Calculations with PBEsol in VASP were used to determine at which strain along [010] under uniaxial stress the density of Sr2HfTiO6 (Amm2) came to 6.52 g/cm³, within 0.01 g/cm³. Runs were possible at -4.5, -3, -1.5 and 0 % and at no intermediate or further settings.

A first run was made at 0 % and gave 6.38 g/cm³. At this stage the result was too low. It is known that stretching a crystal usually lowers its density, so the search moved to -3 %. There the value was 6.48 g/cm³.

A linear estimate from the last two runs put the target at about -4.2 %, so the next run was made at the nearest available setting, -4.5 %. It gave 6.52 g/cm³. The result lay within the tolerance of the target, so the search for 6.52 g/cm³ was complete after three runs.